To determine at which pressure the density of Si3N4 (P6_3/m) comes to 3.26 g/cm³ (within 0.01 g/cm³), we performed a series of non-SCC DFTB calculations with DFTB+ 25.1. Runs can be carried out only at 0, 4, 8 and 16 GPa, with no intermediate settings.

At 0 GPa, the initial run returns 3.18 g/cm³.

So far the value is too low. It is known that pressure raises the density, and the search therefore continues with 8 GPa, for which we obtain 3.26 g/cm³. The value is within the tolerance, which ends the search.